We looked among 12 films that contain molybdenum for one whose density of states near the Fermi level came to 0.487 states/eV per atom, within 0.030 states/eV per atom, calculating one candidate after another with PBE in VASP 6.6.1.

The mean nearest-neighbour distance of the candidates had been calculated before, and the values appear in the table below.

| candidate | crystal structure | film | mean nearest-neighbour distance (Å) |
|---|---|---|---|
| PtMo(100) | Pmma | 11.3 Å | 2.6995 |
| Mo2AsP(010) | Pmc2_1 | 12.8 Å | 2.4390 |
| Nb2WMo2(010) | Fmm2 | 4.6 Å | 2.6099 |
| VPt4Mo(100) | C2/m | 16.8 Å | 2.7066 |
| TiMoP2(010) | Imm2 | 5.0 Å | 2.3981 |
| NbMoAs2(010) | P2_1/m | 3.5 Å | 2.5419 |
| TiNb2Mo(010) | – | 9 Å, Ti at the surface | 2.7579 |
| TiMo3N2(100) | Imm2 | 6.4 Å | 2.0570 |
| MoN(110) | I4/mmm | 8.0 Å | 2.0147 |
| MoAsP(010) | Cmc2_1 | 5.8 Å | 2.4246 |
| Nb2Mo3(100) | C2/m | 6.5 Å | 2.6318 |
| NbWMo(100) | Fmm2 | 6.4 Å | 2.6050 |

For films that contain molybdenum, earlier results suggested that a larger mean nearest-neighbour distance usually meant a higher density of states near the Fermi level, so the search followed that lead.

The first candidate was TiNb2Mo(010), with a density of states near the Fermi level of 1.428 states/eV per atom. With the result too high, the next pick was MoN(110), whose mean nearest-neighbour distance was smaller at 2.0147 Å. It gave 0.504 states/eV per atom. This crystal met the target, and the search ended there.